Finding the biaxial strain in the (001) plane for a target in-plane stress in Al3In3Co2Au2 (Pm)

The task is to find the biaxial strain in the (001) plane that gives Al3In3Co2Au2 (Pm) an in-plane stress of 3.82 GPa. The result may differ from the target by 0.40 GPa. Each run uses MACE-MPA-0 in MACE. Runs can be carried out at -2.4, -1.2, +1.2 and +2.4 % and at no other settings.

At −1.2 %, the first run gives −1.98 GPa. The current value is too low. From physics, more stretching needs more tensile stress. The search therefore moves to +2.4 %. This run gives 3.69 GPa. This value is close enough to 3.82 GPa. The search ends after two runs.